To find the thickness of a film with (001) faces that brings the band gap of SiO2 (P4_12_12) to 3.632 eV (within 0.020 eV), I ran a series of PBE+D3(BJ) calculations with GPAW. The crystal structures were relaxed beforehand with PBEsol, not with the method used for these values. You can't pick an arbitrary value here. Runs are possible only at 5.3, 7, 8.8 and 10.6 Å.

The run at 10.6 Å is the starting point, and it yields 3.769 eV. Too high on the first try, and that try was already at one end of the range. So the remaining candidates all lie on one side, and the next run uses 8.8 Å, giving 3.699 eV. The direction was right, but the change was too small. Going further, to 7 Å, gives 3.642 eV. The result is within the tolerance around the target, which ends the search after three runs.